Choosing the biaxial strain in the (0001) plane for a wanted volume per atom of ZnCdTeSe (P3m1)

Aim: find the biaxial strain in the (0001) plane at which ZnCdTeSe (P3m1) has a volume per atom of 27.89 Å³, within 0.04 Å³, using PBEsol in VASP. Runs are possible only at -1, -0.5, 0, +0.5 and +1 %.

Starting at 0 % gives 28.07 Å³. Because stretching a crystal usually gives it more volume, a value that is too high points to -0.5 % as the next setting. It gives 27.89 Å³. The target, 27.89 Å³, is reached within tolerance, so the search ends here after two runs.